The question taken up next concerns SiSn3C4 (P-43m): which biaxial strain in the (001) plane gives it a mean nearest-neighbour distance of 2.019 Å, to within 0.001 Å? It is settled by calculations with PET-OMAD-S in UPET. Calculations are available at -0.75, 0, +0.75 and +1.5 % and at no other settings.

The search opens with a run at +1.5 %, which gives 2.028 Å. With the current result too high, the next step follows from the fact that stretching a crystal usually moves its atoms apart. That step is +0.75 %, and its value is 2.023 Å. Fitting a straight line to the last two runs gives an estimate of about +0.15 % for the target. With 0 % as the nearest available setting, the result is 2.017 Å. Both 0 % and +0.75 %, adjacent in the list of settings, give results on opposite sides of the target of 2.019 Å, and neither is close enough. The nearer is 0 %, with 2.017 Å. Interpolating linearly between them gives about +0.25 %.